Dependence of the Fermi velocity of Sn (I4_1/amd) on biaxial strain in the (001) plane

At which biaxial strain in the (001) plane does the Fermi velocity of Sn (I4_1/amd) come to 12.95 ×10⁵ m/s, within 0.01 ×10⁵ m/s? We answer this with PBE+D3 calculations in GPAW. All structures used here were relaxed beforehand with PBEsol. Calculations are available only at -2, -1, 0, +1 and +2 %.

We begin at 0 %, which gives 12.91 ×10⁵ m/s. With the value too low and only one point available, the direction is unclear. A second run at -2 % gives 12.97 ×10⁵ m/s. A straight line through the two most recent points meets the target near -1.3 %. The run at -1 %, the nearest possible setting, yields 12.95 ×10⁵ m/s. With this, the search for 12.95 ×10⁵ m/s is complete after three runs.